This section searches for the pressure at which TiWO5 (I4mm) has a mean nearest-neighbour distance of 1.839 Å, within 0.002 Å. The runs use PBE in VASP. The data set covers 0, 3, 6, 9 and 12 GPa and no intermediate settings.

The search opens with a run at 0 GPa, which gives 1.861 Å. So far the result is too high, and pressure usually brings the atoms closer together. This points to 3 GPa as the next setting. It gives 1.850 Å.

The last two runs, joined by a straight line, point to about 6.0 GPa. The nearest setting available is 6 GPa, and it gives 1.839 Å. That result is close enough to 1.839 Å, and the search stops after three runs.